At which biaxial strain in the (010) plane does the mean nearest-neighbour distance of HfCo2PdSi4 (Pm) reach 2.3695 Å, within 0.0005 Å? We answer this with PBE calculations in CP2K 2026.2. The choice of setting is limited to -2.25, -1.5, -0.75 and 0 %.

A first calculation at 0 % yields 2.3806 Å. The value so far is too high. Since stretching a crystal usually moves its atoms apart, the next setting is -1.5 %. It gives 2.3725 Å. Drawing a straight line through the last two results gives about -2.06 %. At -2.25 %, the nearest setting, the result is 2.3697 Å. The target is met within the tolerance, and the search is complete.

The full list of runs is given below, in run order.

```json
[
  {"strain (%)": 0, "mean nearest-neighbour distance (Å)": 2.3806},
  {"strain (%)": -1.5, "mean nearest-neighbour distance (Å)": 2.3725},
  {"strain (%)": -2.25, "mean nearest-neighbour distance (Å)": 2.3697}
]
```